For HfS2 (Fd-3m), the aim is an effective hole mass of 0.469 mₑ within 0.005 mₑ, reached by varying the biaxial strain in the (111) plane. The runs use PBE in VASP. Runs can be carried out at -2, -1, 0, +1 and +2 %, and at no other setting.

The search begins at −2 %, where the result is 0.420 mₑ. The value from the first run, made at the end of the available range, is too low. The search accordingly moves to the settings that remain on one side, beginning with 0 %, which gives 0.480 mₑ. The target lies between the results at −2 % and 0 %, so the next run is made at −1 %, between them. It gives 0.456 mₑ. No available setting meets the target within the tolerance. The target of 0.469 mₑ lies between the results for the neighbouring settings −1 % and 0 %, but neither result is close enough. The nearest is 0 %, with 0.480 mₑ, and a linear interpolation between the two reaches the target at about −0.5 %.